Picking out one of the crystals of space group Fmm2 that contain copper by its formation energy

Among 9 crystals of space group Fmm2 that contain copper, I'm looking for one whose formation energy comes to -0.1154 eV/atom, within 0.0100 eV/atom. Method: PBEsol in VASP, one candidate per run. From earlier calculations, the mean nearest-neighbour distance of each candidate is already known:

| candidate | mean nearest-neighbour distance (Å) |
|---|---|
| ZnCu2PbSe2S2 | 2.35 |
| Al3NiCu2 | 2.42 |
| ZnCu2GeSe2S2 | 2.30 |
| Al3Cu2Rh | 2.42 |
| Al3Cu2Ag | 2.50 |
| Cu2HgGeTe2S2 | 2.40 |
| Cu3Ag2Au | 2.47 |
| ZnCu2SnSe2S2 | 2.33 |
| Al3CoCu2 | 2.43 |

Earlier results for crystals of space group Fmm2 that contain copper show that those with a larger mean nearest-neighbour distance mostly have a higher formation energy as well. That guides which candidate to try.

Candidate 1 is Al3Cu2Rh, with a formation energy of -0.3058 eV/atom.

The result is below the target, so the next candidate should have a larger mean nearest-neighbour distance. Cu3Ag2Au has 2.47 Å and comes out at 0.2603 eV/atom.

A straight line through the last two results puts the target at a mean nearest-neighbour distance of about 2.44 Å. Among the remaining candidates, Al3CoCu2 comes nearest, at 2.43 Å. It gives -0.1121 eV/atom.

That matches the target of -0.1154 eV/atom, and the search is done after three runs.